The question was at which number of layers WSeS (P-3m1) would have a band gap of 1.09 eV, to within 0.02 eV. Calculations with r2SCAN in GPAW were used to answer it. The atomic positions and cell shapes came from an earlier relaxation with r2SCAN+D3(BJ). We were able to run the calculations at 1, 2, 3 and 4 layers and at no other settings.

The first setting tried was 3 layers, and the result was 1.14 eV.
The value was above the target. Since one run could not show the direction, a second run was made at 4 layers, which gave 1.09 eV.
Since this lay within the tolerance, no further runs were needed, and two runs had been made in total.